# BeSe (zinc blende): finding the pressure for a given volume per atom

Target: a volume per atom of 17.55 Å³ for BeSe (zinc blende), within 0.10 Å³. Variable: pressure. Method: PBE in the unnamed plane-wave code. The calculations can be done at -2, -1, 0, 0.9, 2.1, 4.5, 9, 15 and 22.5 GPa and at no other setting.

Start at 0 GPa. Result: 17.35 Å³.

Because pressure lowers the volume per atom and the current value is too low, the next setting to try is -2 GPa. This yields 17.84 Å³.

By a linear estimate the target lies near -0.82 GPa. The nearest setting available is -1 GPa. Result: 17.59 Å³.

The result is close enough to the target 17.55 Å³. No further run is needed.